## Determination of the biaxial strain in the (001) plane at which Cu2ZnSnSe4 (I-4) reaches a target volume per atom

Objective: find the biaxial strain in the (001) plane at which the volume per atom of Cu2ZnSnSe4 (I-4) reaches 22.93 Å³ within 0.03 Å³. Each run is a PBEsol calculation in VASP. Runs are available only at the following settings: -2, -1, 0, +1 and +2 %.

First run: setting 0 %, result 22.71 Å³. Because stretching a crystal usually gives it more volume, and the value obtained so far is too low, the search moves to +1 %. This run gives 22.87 Å³. Moving further in the same direction, to +2 %, gives 23.02 Å³. No available setting meets the tolerance. The target of 22.93 Å³ falls between the results for +1 % and +2 %, which are adjacent settings. Closest result: 22.87 Å³, with +1 %. A straight line between the two results gives the target at approximately +1.4 %.